Here the strain along [110] under uniaxial stress serves as the setting to be tuned. The goal is a transverse strain of 0.33 % for SiC (zinc blende), within 0.03 %, as calculated with PBEsol in VASP. The calculations are available only at the following settings: -2, -1, +1 and +2 %.

The first run, at +2 %, gives -0.32 %. It is known that a crystal that is stretched in one direction usually shrinks across it. With the current value too low, this fixes the side on which the next setting lies. The run at +1 % gave -0.16 %. A linear estimate puts the target at roughly -2.1 %. The nearest setting, -2 %, gives 0.31 %. With this result, the target of 0.33 % is met within the tolerance. The search is complete.

The runs described above are summarised below in chronological order.

```
strain (%)  transverse strain (%)
2                           -0.32
1                           -0.16
-2                           0.31
```